**Crystals of space group Fmm2: a search on shear modulus**

Question: which of 11 crystals of space group Fmm2 has a shear modulus of 33 GPa, within 1 GPa? We calculate the shear modulus one candidate at a time, using PBE in VASP.

The table below shows the formation energy for each candidate. These values come from earlier calculations.

```
candidate      formation energy (eV/atom)
Mg2Zn2TeSe3                         -0.88
MgZnCd2Se2S2                        -0.82
ZnCd3Te2Se2                         -0.53
Al2GaInSb2As2                       -0.24
Mg6BiSbAs2                          -0.41
Na3SbSe2S2                          -0.75
Be6BiAsP2                            0.03
Si3Ge                                0.11
Si3Sn                                0.19
Zn3CdTe2Se2                         -0.55
Ca2Cd2SbAsI2                        -0.73
```

We pick candidates using earlier results for crystals of space group Fmm2. In that group, formation energies and shear moduli mostly rise together. First up is Zn3CdTe2Se2, with a shear modulus of 21 GPa. Since the value is too low, we look for a higher formation energy. Al2GaInSb2As2 has -0.24 eV/atom. It gives 30 GPa. Too low. We move to a higher formation energy and try Be6BiAsP2 (0.03 eV/atom). The result is 52 GPa. The formation energy range left open by the search is -0.24 eV/atom to 0.03 eV/atom. This range follows from the results so far and the rule used to pick candidates. There are no untried candidates inside it. The search therefore ends here, after three runs. Of the crystals tried, Al2GaInSb2As2 came closest with 30 GPa.